The question is which of 11 crystals that contain lithium has a band gap of 2.1 eV to within 0.1 eV. The band gap is obtained candidate by candidate from r2SCAN+rVV10 calculations in VASP. The following table gives the mean nearest-neighbour distance of every candidate, as found in earlier calculations.

```
candidate            mean nearest-neighbour distance (Å)
LiInSe2 (Pna2_1)                                  2.5471
LiIn2Pt (Heusler)                                 2.8262
LiAsSe2 (R-3m)                                    2.7115
LiCu3O2 (R-3m)                                    1.8162
LiLuRhSb (F-43m)                                  2.8236
LiAg (P4/mmm)                                     2.7057
Li2AuPd (Heusler)                                 2.5921
SrLi2Ta2O7 (I4/mmm)                               2.0308
Li2MgSnS4 (Pc)                                    2.4070
CaLi2GeO4 (I-42m)                                 1.8996
LiGaO2 (P4mm)                                     1.8816
```

For crystals that contain lithium, earlier results indicate that the mean nearest-neighbour distance and the band gap mostly move in opposite directions, with a larger mean nearest-neighbour distance going with a smaller band gap. We let this guide the search. The first candidate is LiAg, whose band gap comes out at 0.0 eV. The value is too low. A smaller mean nearest-neighbour distance should help, so we take Li2MgSnS4, whose mean nearest-neighbour distance is 2.4070 Å, and obtain 3.0 eV. The linear estimate from the last two results is a mean nearest-neighbour distance of roughly 2.4966 Å. Among those left, LiInSe2, at 2.5471 Å, is nearest, and its calculation gives 2.2 eV. This crystal satisfies the target of 2.1 eV, which ends the search.